At which share of Si replaced by C does the Debye temperature of Si3Ge5 (P-43m) come to 464 K, within 6 K? This is determined below with PBE in GPAW. The settings considered here are restricted to 0, 33.3, 66.7 and 100 %.

An initial run is made at 0 % and results in 417 K. The first calculation used the setting at one end of the range and gave a value below the target. The search was accordingly restricted to the remaining side, where 33.3 % yielded 426 K. The change was in the correct direction but insufficient. A run further on, at 66.7 %, yields 467 K. This lies within the tolerance, and the search was concluded after three runs.

The calculations are summarised below in the order of their execution.

| share replaced (%) | elastic Debye temperature (K) |
|---|---|
| 0 | 417 |
| 33.3 | 426 |
| 66.7 | 467 |